Screening of crystals of space group Im-3 for a target formation energy

The target is a formation energy of -2.076 eV/atom, with a tolerance of 0.060 eV/atom, and the candidates are 11 crystals of space group Im-3. Their formation energy is calculated individually with PBE+U in VASP. For all candidates the mean atomic mass is available in advance. It is listed below.

```
candidate    mean atomic mass (u)
YCr4Ni3O12                     33
EuOs4P12                       76
CaCr3Co4O12                    31
SrMn4Co3O12                    34
Mn4CdCo3O12                    35
NaCr7O12                       29
Mn4Cr3PbO12                    39
BaMn3Co4O12                    36
LuMn3Ni4O12                    38
SmMn4Cu3O12                    38
EuOs4Bi12                     201
```

Among crystals of space group Im-3, a higher mean atomic mass has mostly gone with a higher formation energy in earlier results, and the choice is made accordingly.

1. The first candidate is LuMn3Ni4O12, whose formation energy comes out as -1.708 eV/atom.
2. Since the value is too high, the search moves to a lower mean atomic mass and takes NaCr7O12 (29 u), which yields -2.096 eV/atom.

The result for NaCr7O12, -2.096 eV/atom, meets the target of -2.076 eV/atom. The search ends after two runs.